The question is at which biaxial strain in the (0001) plane the mean nearest-neighbour distance of Mo3PC2 (R32) reaches 2.2487 Å, within 0.0006 Å. Calculations with PBE in GPAW 26.7.0 answer it. Calculations can be performed at -1, 0, +1 and +2 % and at no other setting.

A first run at 0 % gives 2.2473 Å.

Status: the value is too low. Known relation: stretching a crystal usually moves its atoms apart. Next setting: +1 %. Result: 2.2505 Å.

The search ends without a match. The target, 2.2487 Å, falls between the results for 0 % and +1 %. These two settings are adjacent. Neither lies within the tolerance. The best result is 2.2473 Å, obtained with 0 %. Interpolating linearly gives about +0.4 %.